The question is which of 9 crystals of space group Pmn2_1 that contain fluorine reaches a formation energy of -3.482 eV/atom, within 0.090 eV/atom. Candidates are calculated one after another using PBE in VASP. From earlier calculations, mean nearest-neighbour distance for each candidate is as follows.

```
candidate	mean nearest-neighbour distance (Å)
Co3O2F4	1.88
Ni3O2F4	1.93
Mn3O2F4	1.98
MgPbF4	2.12
LiAgF2	1.99
Fe3O2F4	1.99
SrMgF4	2.14
BaMgF4	2.13
CaMgF4	2.12
```

Guide for the choice: in earlier results for crystals of space group Pmn2_1 that contain fluorine, mean nearest-neighbour distance and formation energy mostly move in opposite directions, a larger mean nearest-neighbour distance with a lower formation energy.

A first calculation for Mn3O2F4 gives -2.118 eV/atom. That is too high, so the next candidate should have a larger mean nearest-neighbour distance: MgPbF4, with 2.12 Å, which gives -2.807 eV/atom. Since the value is too high, SrMgF4 is tried next for its larger mean nearest-neighbour distance of 2.14 Å. It gives -3.583 eV/atom. A straight line through the last two results puts the target at a mean nearest-neighbour distance of about 2.14 Å. Of those left, BaMgF4 comes nearest (2.13 Å) and gives -3.512 eV/atom. This is the crystal sought, and the search ends.